# A prescribed minimum direct gap for LiF (rock salt) and the pressure required to reach it

The following question is considered: at which pressure is a minimum direct gap of 12.888 eV obtained for LiF (rock salt), within 0.070 eV? It is answered by calculations with HSE06 in VASP 6.6.1. All calculations were performed on structures that had been relaxed with PBEsol beforehand. The settings open to calculation are restricted to 0, 3, 6 and 12 GPa.

The starting point is 6 GPa, for which 12.317 eV is found. Because the value is too low and the direction of the required change is not yet known, a second calculation is performed at 12 GPa. The result is 12.923 eV. Since this falls within the tolerance, the search is complete, two runs having been made. If the runs are interpolated, exactly 12.888 eV corresponds to about 11.65 GPa.